From 8 crystals that contain gallium, a crystal is to be identified whose electronic permittivity is 9.88, within 0.30. The electronic permittivity is obtained one candidate at a time from PBE calculations in the unnamed plane-wave code. The table below lists the band gap of each candidate, as obtained in earlier calculations.

| candidate | structure | band gap (eV) |
|---|---|---|
| RbGaF4 | I-4m2 | 5.386 |
| Sc3Ga2N5 | C2/m | 1.173 |
| AlGa4P5 | I-4m2 | 1.621 |
| KGaF4 | I-4m2 | 5.251 |
| Ga3AlN4 | Cm | 2.222 |
| CsGaF4 | I-4m2 | 5.616 |
| NaGaF4 | I-4m2 | 4.655 |
| AlGa2N3 | R3 | 2.405 |

The choice is guided by earlier results for crystals that contain gallium: where the band gap is larger, the electronic permittivity mostly takes a smaller value.

1. The search begins with Ga3AlN4. Its electronic permittivity is calculated to be 5.56.
2. As the value falls short of the target, the next candidate should have a smaller band gap. This is Sc3Ga2N5, at 1.173 eV, which gives 9.71.

As this agrees with the target value of 9.88 within the tolerance, this crystal is the one sought.